**Finding the biaxial strain in the (0001) plane that gives VN (NiAs type) a chosen density of states near the Fermi level**

The question here is at which biaxial strain in the (0001) plane the density of states near the Fermi level of VN (NiAs type) reaches 0.413 states/eV per atom, within 0.008 states/eV per atom. We answer it with LDA calculations in GPAW 26.7.0. The available settings are limited to -3, -2, -1 and 0 %.

We start at -3 % and get 0.315 states/eV per atom. The value from the first run, made at one end of the range of settings, is too low. The remaining candidates all lie on one side of it. Taking -1 % next, we get 0.410 states/eV per atom. That is within the tolerance, so the search ends here.